This search identifies, among 16 crystals of three elements, a crystal whose refractive index equals 3.079 within 0.050, calculating one candidate at a time (r2SCAN, the unnamed code). The minimum direct gap of each candidate is known from earlier calculations, as listed below.

| candidate | minimum direct gap (eV) |
|---|---|
| Cd2SiO4 (I4/mmm) | 2.7 |
| CsSnBr3 (Pnma) | 3.0 |
| PaNa3F8 (I4/mmm) | 5.0 |
| ZrSi7C8 (Pm) | 2.2 |
| HfSiC2 (R3m) | 1.6 |
| BaCu2O2 (I4_1/amd) | 1.6 |
| AgGaS2 (P3m1) | 1.5 |
| ZrTiO4 (I4_1md) | 2.9 |
| Na4HgP2 (R-3m) | 1.5 |
| SrCa2As2 (P-3m1) | 2.3 |
| NaGaS2 (I-42d) | 3.3 |
| YTaO4 (C2/c) | 4.8 |
| SrHfO3 (R-3c) | 4.7 |
| ZrGeO4 (I4_1/a) | 4.7 |
| BaTiO3 (R3m) | 3.2 |
| HfSiSe4 (I4_1/amd) | 1.3 |

The choice is guided by earlier results for crystals of three elements: those with a larger minimum direct gap mostly have a lower refractive index. For CsSnBr3, the first candidate, the refractive index is 1.952. The value is too low. HfSiSe4, with a smaller minimum direct gap (1.3 eV), gives 3.101. With this result, the crystal matching 3.079 is found.